The task here is to find the pressure at which the band gap of SrAs2O6 (P-31m) comes to 6.644 eV, within 0.020 eV. We answer it by calculation with GLLB-SC in GPAW. A word on the structures: they were relaxed with LDA before the calculations reported here. Calculations are available only at the following settings: 0, 2, 4 and 8 GPa.

A first calculation at 2 GPa yields 6.539 eV. This is too low, and a single run does not tell us in which direction to move, so a second run is made at 0 GPa. It gives 6.428 eV.

A straight line through the last two runs reaches the target at about 3.9 GPa. The nearest setting available is 4 GPa, which gives 6.644 eV. With this result inside the tolerance, the search is complete. It took three runs.